**Which of the crystals that contain cobalt has the wanted longitudinal speed of sound**

The task is to find, among 10 crystals that contain cobalt, one whose longitudinal speed of sound is 4.594 km/s to within 0.030 km/s. Each candidate is calculated separately with EAM in LAMMPS. The following table gives the known mean atomic mass for each candidate.

```
candidate,structure,mean atomic mass (u)
Fe7Co,C2/m,56.23
Co3Pd2,P-3m1,77.93
FeCo3,C2/m,58.16
Fe2CoNi,Cm,57.33
CoNi2Cu2,R3m,60.68
FeCoNiPt,Pmmm,92.14
Co2Ni5Pt,I4/mmm,75.80
Fe2CoNi4Pd,Pmma,63.98
CoNi4Pd5,P-6m2,82.58
Co3NiCu8Ag4,P3m1,73.46
```

In crystals that contain cobalt, as earlier results show, the longitudinal speed of sound is mostly lower where the mean atomic mass is higher. This points to which candidate to take.

Our first choice is CoNi2Cu2, and its longitudinal speed of sound is 5.244 km/s. To bring the value down, we pick a crystal whose mean atomic mass is higher: Co3Pd2, at 77.93 u. The result is 5.118 km/s. The result is above the target. We therefore turn to a crystal with a higher mean atomic mass, namely FeCoNiPt (92.14 u), and obtain 4.396 km/s. Since the value is too low, we choose CoNi4Pd5, whose mean atomic mass is lower, at 82.58 u. Its result is 4.610 km/s. Since this result lies within the tolerance, this crystal is the one sought.